Calculations with PBEsol in VASP 6.6.1 determine which biaxial strain in the (001) plane brings the strain normal to the plane of ZrCuSiAs (P4/nmm) to -0.825 %, within 0.200 %. The settings at which a run can be performed are -2, -1, +1 and +2 %, and no intermediate values are available.

The search starts at -2 %, which gives 2.042 %. So far the result is too high. It is known that a crystal that is stretched in a plane usually gets thinner across it. The next setting is therefore -1 %, and it yields 0.989 %.

By a linear estimate through the last two points, the target lies at about +0.7 %. The next run uses +1 % and yields -0.935 %. This meets the target of -0.825 % within the tolerance, and the search is complete after three runs.